# On the share of Ta replaced by Nb required for a prescribed density of states near the Fermi level of Ta3Al2W3 (R32)

This study seeks the share of Ta replaced by Nb that brings the density of states near the Fermi level of Ta3Al2W3 (R32) to 0.934 states/eV per atom, within 0.004 states/eV per atom, by means of rev-vdW-DF2 calculations with CP2K 2026.2. Structural relaxation preceded the present calculations and was carried out with r2SCAN. The set of settings at which runs were possible comprises 0, 33.3, 66.7 and 100 % and no others.

At 33.3 %, the first result is 0.908 states/eV per atom.

Because the value is too low and one run alone does not reveal which way to proceed, a second calculation at 66.7 % is carried out. It returns 0.936 states/eV per atom.

The value thus meets the target of 0.934 states/eV per atom within the stated tolerance, and the search ends here after two runs.